# Which of the films with (001) faces meets the electron affinity requirement

Out of 16 films with (001) faces, one with an electron affinity of 1.812 eV is wanted, within 0.100 eV. The electron affinity of each candidate is calculated separately, with PBEsol in VASP 6.6.1.

Earlier calculations give the band gap of each candidate, as listed below.

```json
[
  {"candidate": "ZnP2(001)", "crystal structure": "–", "film": "14 Å, P at the surface", "band gap (eV)": 1.46},
  {"candidate": "ScInN2(001)", "crystal structure": "I4_1/amd", "film": "9.1 Å", "band gap (eV)": 0.23},
  {"candidate": "TaNO(001)", "crystal structure": "P2_1/c", "film": "5.1 Å", "band gap (eV)": 1.92},
  {"candidate": "BaTeO3(001)", "crystal structure": "P2_1/m", "film": "13.5 Å", "band gap (eV)": 2.42},
  {"candidate": "TiO2(001)", "crystal structure": "Pbcn", "film": "12.2 Å", "band gap (eV)": 2.43},
  {"candidate": "Hf2Ti3O10(001)", "crystal structure": "–", "film": "7 Å, Hf at the surface", "band gap (eV)": 2.02},
  {"candidate": "Ba2BrCl3(001)", "crystal structure": "–", "film": "9 Å, Br at the surface", "band gap (eV)": 5.08},
  {"candidate": "La2O3(001)", "crystal structure": "P-3m1", "film": "18.1 Å", "band gap (eV)": 3.90},
  {"candidate": "Ti2GeO6(001)", "crystal structure": "C2", "film": "11.9 Å", "band gap (eV)": 3.44},
  {"candidate": "NaCl(001)", "crystal structure": "rock salt", "film": "11.2 Å", "band gap (eV)": 5.03},
  {"candidate": "ScAlN2(001)", "crystal structure": "I4_1/amd", "film": "6.3 Å", "band gap (eV)": 1.43},
  {"candidate": "ZrO2(001)", "crystal structure": "rutile", "film": "6.5 Å", "band gap (eV)": 3.95},
  {"candidate": "SiGe2Br(001)", "crystal structure": "–", "film": "10 Å, H-capped, Br at the surface", "band gap (eV)": 0.62},
  {"candidate": "PbI2(001)", "crystal structure": "rutile", "film": "11.8 Å", "band gap (eV)": 1.84},
  {"candidate": "WPbS4(001)", "crystal structure": "I4_1/a", "film": "11.6 Å", "band gap (eV)": 0.88},
  {"candidate": "Pb4TeSe2S(001)", "crystal structure": "C2/m", "film": "14.2 Å", "band gap (eV)": 1.01}
]
```

In earlier results for films with (001) faces, the band gap and the electron affinity mostly move in opposite directions, so that a larger band gap tends to mean a smaller electron affinity. The candidates are picked with this in mind. First, ScInN2(001) is calculated, giving 3.656 eV. Since the value is too high, the next choice is TiO2(001), with a larger band gap of 2.43 eV. The result is 4.468 eV. Contrary to the rule of thumb, TiO2(001) moved the result further from the target. This shows that the band gap is not all that matters. We continue. Since the value is too high, the next choice is Ba2BrCl3(001), with a larger band gap of 5.08 eV. The result is 1.776 eV. The result lies within the tolerance, which makes this the crystal the search set out to find.